The task is to find a mean nearest-neighbour distance of 2.8821 Å, within 0.0200 Å, among 11 crystals that contain silver. Candidates are calculated one at a time using PBEsol in the unnamed plane-wave code.

The following table gives the known mean atomic mass for all candidates.

```
candidate              mean atomic mass (u)
In2CuAg (Pmmm)                          100
LaAg2BiSe2O2 (P4mm)                      94
AgSn3 (P-3m1)                           116
AgAu3 (Cmmm)                            175
GaAg3 (P-3m1)                            98
CuAgRu (P3m1)                            91
La2Ag2Si3O10 (I4/mmm)                    43
AlAgSe2 (P3m1)                           73
AlAgTeSe (I2_12_12_1)                    85
MgAg2GeSe2S2 (Fmm2)                      67
AlAgSiSe4 (I-4)                          68
```

In earlier results for crystals that contain silver, the mean atomic mass and the mean nearest-neighbour distance mostly rose together, with a higher mean atomic mass matching a larger mean nearest-neighbour distance. This informs which candidate comes next.

The calculation for GaAg3, the first candidate, yields a mean nearest-neighbour distance of 2.8007 Å. The value is short of the target, so we pick In2CuAg, whose mean atomic mass is higher at 100 u. The calculation gives 2.8698 Å. The result is close enough to 2.8821 Å, and this crystal completes the search.